### Finding the pressure that sets the mean nearest-neighbour distance of Zr2Nb3C2N3 (R3m)

Target: a mean nearest-neighbour distance of 2.2214 Å ± 0.0010 Å for Zr2Nb3C2N3 (R3m). Setting varied: pressure. Method: r2SCAN in VASP 6.6.1. Runs are available only at 0, 3, 6 and 12 GPa.

The first run, at 0 GPa, gives 2.2346 Å. The result so far is too high. Since pressure usually brings the atoms closer together, the next run uses 3 GPa, which gives 2.2280 Å. The last two results, joined by a straight line, point to about 6.0 GPa. We run the nearest available setting, 6 GPa, and obtain 2.2216 Å. This meets the target of 2.2214 Å within the allowed deviation. No further runs are needed.